The volume per atom of 15 crystals of space group P6_3/mmc is not yet known. One with 19.5 Å³, within 0.9 Å³, is wanted. They are calculated one at a time with MS2 in VASP 6.6.1. The mean atomic mass of each candidate is listed below. These values are already known.

| candidate | mean atomic mass (u) |
|---|---|
| BaLiBi | 117.8 |
| ScN | 29.5 |
| Li3P | 12.9 |
| Li3As | 23.9 |
| PbS | 119.6 |
| BaLiSb | 88.7 |
| MgVN2 | 25.8 |
| Si | 28.1 |
| Li3N | 8.7 |
| BaO | 76.7 |
| Cr2AlC | 35.7 |
| MgMoN2 | 37.1 |
| SnO2 | 50.2 |
| V2AlC | 35.2 |
| Na3Sb | 47.7 |

Earlier results for crystals of space group P6_3/mmc show that a higher mean atomic mass mostly goes with a larger volume per atom. This guides the choice among the candidates.

The search starts with MgVN2, whose volume per atom is 9.1 Å³. The value is too low. So the next pick is BaO, whose mean atomic mass is higher, at 76.7 u. It gives 24.5 Å³. By a straight line through the last two results, the target lies near a mean atomic mass of 60.2 u. SnO2 comes closest among the rest (50.2 u) and gives 29.0 Å³. Against the rule of thumb, SnO2 moved the result further from the target. The mean atomic mass alone does not settle it. The search continues. To bring the value down, we go to a crystal with a lower mean atomic mass: Si, at 28.1 u. This gives 20.0 Å³. This crystal is the one sought. No further candidates need checking.